Matching a target ionisation energy within films that contain oxygen

Target: an ionisation energy of 5.2 eV, within 0.1 eV. Candidates: 13 films that contain oxygen. Each is calculated in turn with PBE in CP2K. For each candidate, the mean nearest-neighbour distance was calculated earlier. The table below collects these values.

| candidate | crystal structure | film | mean nearest-neighbour distance (Å) |
|---|---|---|---|
| LaLuO3(11-20) | P3m1 | 5.6 Å | 2.19 |
| SiO2(0001) | P3_221 | 9.1 Å | 1.60 |
| GeO2(100) | P4_12_12 | 5.0 Å | 1.78 |
| TaAlO4(110) | C2/m | 7.2 Å | 1.80 |
| ZrO2(100) | P4_2/nmc | 5.4 Å | 2.06 |
| TaNO(001) | P2_1/c | 7.7 Å | 1.94 |
| LuTaO4(001) | P2/c | 7.9 Å | 1.93 |
| Al2Ge2O7(001) | C2/c | 13.7 Å | 1.76 |
| HfO2(100) | P4_2/nmc | 9.0 Å | 2.04 |
| In2O3(0001) | R-3c | 12.1 Å | 2.12 |
| Sr2ZnWO6(010) | P2_1/c | 11.2 Å | 2.01 |
| TiO2(010) | Pbca | 13.9 Å | 1.88 |
| Al2O3(0001) | R-3c | 6.5 Å | 1.79 |

Earlier results for films that contain oxygen show a trend. Those with a larger mean nearest-neighbour distance mostly have a lower ionisation energy. This guides the choice of candidates. The first calculation is for LuTaO4(001). The result is 6.3 eV. Since the value is too high, ZrO2(100) follows. Its mean nearest-neighbour distance of 2.06 Å is larger. The calculation gives 5.0 eV. The target should lie near a mean nearest-neighbour distance of 2.04 Å, by a straight line through the last two results. HfO2(100) has 2.04 Å, the nearest value left. The calculation gives 5.2 eV. This is the crystal looked for. The search concludes.